## Finding the pressure that gives MgZn3O4 (Cm) a target band gap

The aim of this search is to find the pressure at which the band gap of MgZn3O4 (Cm) reaches 1.35 eV, within 0.01 eV. Each run is a PBEsol calculation in GPAW. The set of settings for which runs can be carried out is fixed to 0, 2.5, 5 and 7.5 GPa.

A first run is made at 0 GPa. It gives 1.24 eV. With the first run at the edge of the available settings already too low, the search can only continue in one direction. It proceeds to 5 GPa, where the result is 1.31 eV. From the last two runs, a linear estimate puts the target at about 7.9 GPa. The run is made at 7.5 GPa, the nearest available setting, and gives 1.34 eV. The search is complete after three runs, because this value is within the tolerance.

The table below lists every run described above, in the order in which it was made.

<table>
<tr><th>pressure (GPa)</th><th>band gap (eV)</th></tr>
<tr><td>0</td><td>1.24</td></tr>
<tr><td>5</td><td>1.31</td></tr>
<tr><td>7.5</td><td>1.34</td></tr>
</table>